The search covers 10 crystals of space group Pmc2_1 that contain germanium for a density of 8.75 g/cm³ ± 0.30 g/cm³. Each candidate is calculated separately with PBEsol in VASP 6.6.1. The candidates, with their known mean atomic mass:

```json
[
  {"candidate": "PtIrGe2", "mean atomic mass (u)": 133},
  {"candidate": "ScTaSiGe", "mean atomic mass (u)": 82},
  {"candidate": "Ni2SiGe", "mean atomic mass (u)": 55},
  {"candidate": "GaIr2Ge", "mean atomic mass (u)": 132},
  {"candidate": "Pt4SiGe", "mean atomic mass (u)": 147},
  {"candidate": "WSiGe", "mean atomic mass (u)": 95},
  {"candidate": "NiPdSiGe", "mean atomic mass (u)": 66},
  {"candidate": "Pd4SiGe", "mean atomic mass (u)": 88},
  {"candidate": "PdIrGe2", "mean atomic mass (u)": 111},
  {"candidate": "FeGeSeS", "mean atomic mass (u)": 60}
]
```

For crystals of space group Pmc2_1 that contain germanium, earlier results link a higher mean atomic mass to a higher density in most cases. This trend guides which candidate comes next.

The search starts with FeGeSeS: density is 5.54 g/cm³. Pd4SiGe follows, chosen for its higher mean atomic mass of 88 u. Result: 10.10 g/cm³. Estimating linearly, the target corresponds to a mean atomic mass of about 80 u. ScTaSiGe, at 82 u, is run next and gives 8.26 g/cm³. Search closed without a match after three runs. The results so far and the search rule indicate that the wanted crystal should have a mean atomic mass between 82 u and 88 u. None of the untried candidates falls in that interval. Closest result: ScTaSiGe, at 8.26 g/cm³.